Calculations with PBEsol in VASP 6.6.1 are used to find, among 10 films that contain sulfur, one with an electron affinity of 3.55 eV within 0.10 eV. Each calculation treats a single candidate. For each candidate, the table below gives the band gap obtained in previous calculations.

```
candidate,crystal structure,film,band gap (eV)
Pb2SeS(100),Pmn2_1,4.3 Å,1.591
Zn2TeS(11-20),R3m,6.1 Å,1.721
PtS(101),P4_2/mmc,18.1 Å,0.439
ZnSiCS(11-20),R3m,8.2 Å,0.754
Ag2SO4(010),Fddd,11.3 Å,1.218
Hg5Te2Se2S(11-20),R3m,4.4 Å,1.199
KCSN(010),Pbcm,6.6 Å,4.335
Li3AuS2(010),Ibam,16.9 Å,1.972
MgZn2CdS4(11-20),P3m1,5.9 Å,2.545
SiS2(110),I-42d,13.3 Å,2.392
```

In earlier results for films that contain sulfur, the band gap and the electron affinity mostly move in opposite directions, a larger band gap corresponding to a smaller electron affinity. This trend directs the search.

The first candidate is SiS2(110), whose electron affinity comes out as 4.34 eV. The value lies above the target. Choosing a larger band gap, the next candidate is MgZn2CdS4(11-20) at 2.545 eV, giving 3.57 eV. This crystal is therefore the one sought, and the search ends.